The aim is to establish, by SevenNet-0 calculations in SevenNet, the pressure at which the lattice parameter c of Si2Ge (Cm) equals 9.215 Å to within 0.010 Å. Only the settings 0, 2, 4 and 6 GPa are available for calculation.

A first calculation at 2 GPa yields 9.336 Å. The result stands too high, and pressure usually shortens the lattice parameters. On that basis 6 GPa is chosen next and gives 9.211 Å. This is within tolerance of the target, so the search ends after two runs.